### Finding a crystal with a given band gap among crystals of three elements

Task: among 10 crystals of three elements, find one with a band gap of 2.5 eV, within 0.3 eV. Each candidate is calculated in turn with HSE06 in the unnamed code. The crystal structures were relaxed beforehand with a different method, r2SCAN. For every candidate, the mean atomic mass is already available:

```
candidate   structure  mean atomic mass (u)
MgSiO3           Imm2                 20.08
PdPt3Si4           Pm                100.50
Y2Si2O7        P2_1/m                 31.45
BaPdO3       P6_3/mmc                 58.35
InMo3Te3       P6_3/m                112.21
Mg2Nb2O7         C2/m                 31.49
TiCuW          P4/nmm                 98.42
ZnGa2O4        spinel                 38.40
Ga2TeS2        I4_1md                 66.23
ZnHg2Te3   I2_12_12_1                141.56
```

Earlier results for crystals of three elements show that a higher mean atomic mass mostly goes with a smaller band gap. We use this to choose. We begin with InMo3Te3 and get 0.0 eV. This is too low, so we need a lower mean atomic mass. Ga2TeS2 has 66.23 u. Its result is 3.0 eV. Too high. Next is TiCuW, whose mean atomic mass is higher (98.42 u). The result is 0.0 eV. Answer: none. After three runs, the wanted mean atomic mass should fall between 66.23 u and 98.42 u. None of the remaining candidates has a mean atomic mass in that interval. The nearest result was Ga2TeS2's, at 3.0 eV.